Searching crystals of space group I4/mmm that contain oxygen for a given band gap

Target: a band gap of 1.607 eV, within 0.100 eV. Candidates: 10 crystals of space group I4/mmm that contain oxygen. Each is calculated in turn with LDA, using GPAW. From earlier calculations, the candidates have the following volumes per atom:

<table>
<tr><th>candidate</th><th>volume per atom (Å³)</th></tr>
<tr><td>Ba4Sc2TaNbO12</td><td>13.42</td></tr>
<tr><td>Ca2ZrO4</td><td>13.71</td></tr>
<tr><td>Zr2N2O</td><td>16.97</td></tr>
<tr><td>Na2Ta2S5O</td><td>19.50</td></tr>
<tr><td>Ta2O5</td><td>18.32</td></tr>
<tr><td>Bi2SeO2</td><td>17.67</td></tr>
<tr><td>Ba2SnO4</td><td>15.78</td></tr>
<tr><td>Ca2GeO4</td><td>11.33</td></tr>
<tr><td>ZrPb2O4</td><td>14.97</td></tr>
<tr><td>Ba2HfO4</td><td>16.06</td></tr>
</table>

Since earlier results for crystals of space group I4/mmm that contain oxygen mostly pair a larger volume per atom with a smaller band gap, the search is guided by the volume per atom.

Starting with Ca2ZrO4, the calculation gives 3.030 eV. To lower the result, the next crystal has a larger volume per atom: Zr2N2O, 16.97 Å³, giving 1.537 eV. With this result the target 1.607 eV is met, and this crystal is the answer.